# The density of crystals that contain silicon: locating a crystal with a wanted value

The question is which of 13 crystals that contain silicon has a density of 3.6 g/cm³, within 0.2 g/cm³. It is answered by calculating the density of the candidates one by one, with SevenNet-l3i5 in SevenNet. For all candidates, the mean atomic mass is known in advance. It is given in the table below.

| candidate | structure | mean atomic mass (u) |
|---|---|---|
| WMoSi2Ge2 | Cm | 80 |
| VSiSnC | P3m1 | 52 |
| CoSi | NiAs type | 44 |
| SrSi2 | I4_1/amd | 48 |
| ZrSi7C8 | P3m1 | 24 |
| Ti3SiCN3 | P4mm | 28 |
| Ti2SiN | R3m | 34 |
| TaNbVSi6 | P2 | 55 |
| CoWSi | half-Heusler | 90 |
| HfSi3Ge2Sn2O16 | Pmm2 | 38 |
| Si5Sn2Pb | Pm | 73 |
| ZrSiSe4 | Cmmm | 73 |
| Si7C5 | P3m1 | 21 |

Among crystals that contain silicon, a higher mean atomic mass has mostly been found together with a higher density in earlier results. The search is guided by this rule.

The calculation is first made for Si7C5, giving 3.0 g/cm³. The value is too low. The next candidate is therefore ZrSi7C8, whose mean atomic mass of 24 u is higher, and 3.5 g/cm³ is found for it. Since the result is close enough to the target, 3.6 g/cm³, this crystal is taken as the answer.